Crystal selection by longitudinal speed of sound among crystals that contain vanadium

Target: longitudinal speed of sound of 3.4 km/s, tolerance 0.1 km/s. Candidates: 15 crystals that contain vanadium. Method: PET-OMAD-S. Program: UPET 0.3.1. Calculations are made one candidate at a time. For each candidate, the volume per atom from earlier calculations is as follows.

\begin{tabular}{lr}
\hline
candidate & volume per atom (Å³) \\
\hline
VWCN (R3m) & 9.52 \\
TaNbVN3 (P3m1) & 9.96 \\
Ta3VC4 (Pmmm) & 10.48 \\
HfTaVC3 (Imm2) & 10.67 \\
NbVMo2 (P2/m) & 15.23 \\
V2ZnCdO7 (C2/m) & 12.91 \\
Ta3V2WC6 (P-6) & 10.87 \\
Ti2VC3 (P-3m1) & 9.46 \\
Li2VCuS4 (P-42m) & 23.02 \\
Hf2VB6 (R-3m) & 9.11 \\
HfTi2V3N6 (C2/m) & 9.23 \\
VMo3C2 (Pc) & 11.81 \\
VRh8 (I4/mmm) & 13.35 \\
VWSi2 (Pmm2) & 13.74 \\
VGaO4 (Cmcm) & 11.50 \\
\hline
\end{tabular}

Selection rule, valid for crystals that contain vanadium: a larger volume per atom mostly indicates a lower longitudinal speed of sound, according to earlier results.

The search begins with Ta3V2WC6, which gives 6.2 km/s. To lower the result, NbVMo2 is chosen, whose volume per atom is larger (15.23 Å³). Its value is 5.6 km/s. The value is too high. Li2VCuS4, with its larger volume per atom of 23.02 Å³, is calculated next and yields 3.4 km/s. The result agrees with the target of 3.4 km/s within the tolerance. This crystal is therefore the one sought, found after three runs.